### Searching sheets that contain tellurium for a target minimum direct gap

Search among 12 sheets that contain tellurium for a minimum direct gap of 0.54 eV within 0.03 eV, calculating one candidate at a time with r2SCAN+D3(BJ) in VASP 6.6.1. Each candidate already has a calculated mean nearest-neighbour distance, listed below.

\begin{tabular}{lrr}
\hline
candidate & form & mean nearest-neighbour distance (Å) \\
\hline
BiSbTe2Se & 3 layers & 3.00 \\
GaSb3Te2Se4 & single layer & 2.73 \\
MoTe4Br & single layer & 2.76 \\
Sb4Te3Se3 & 3 layers & 2.91 \\
InSiTe3 & single layer & 2.57 \\
CdMoTeO6 & single layer & 1.86 \\
Bi2Sb2Te5S & 2 layers & 2.94 \\
Bi2Te3 & 3 layers & 3.10 \\
GaIn3Te4 & 2 layers & 2.73 \\
As2Te3 & single layer & 2.70 \\
BiSb3Te5Se & single layer & 2.93 \\
BiTeCl & 3 layers & 2.97 \\
\hline
\end{tabular}

Earlier results for sheets that contain tellurium show that those with a larger mean nearest-neighbour distance mostly have a smaller minimum direct gap. This guides the choice. The first candidate, GaIn3Te4, gives 1.25 eV. To bring the result down, BiSbTe2Se was tried, having a larger mean nearest-neighbour distance of 3.00 Å. It gives 0.55 eV. That meets the target. The search ends with this crystal after two runs.